# Li2TaNbO6 (I4mm): adjusting biaxial strain in the (001) plane to reach a wanted band gap

For Li2TaNbO6 (I4mm), we look for the biaxial strain in the (001) plane that brings the band gap to 3.80 eV, allowing a tolerance of 0.01 eV. Each run is a calculation with HSE06@PBE in GPAW 26.7.0. For the structures themselves we relied on a previous relaxation with PBEsol. The calculations are limited to a fixed set of settings, namely -0.75, 0, +0.75 and +1.5 %, and no values in between are available.

Starting at 0 %, we find 3.95 eV.

The result lies above the target, and one run alone does not tell us the direction. At −0.75 % we get 4.05 eV.

The step led away from the target, so we switch to +0.75 % on the other side, which gives 3.87 eV.

Treating the last two runs as lying on a straight line, the target falls at about +1.33 %. At +1.5 %, the nearest available setting, we find 3.79 eV.

With this the target of 3.80 eV is reached within the tolerance, and the search ends after four runs.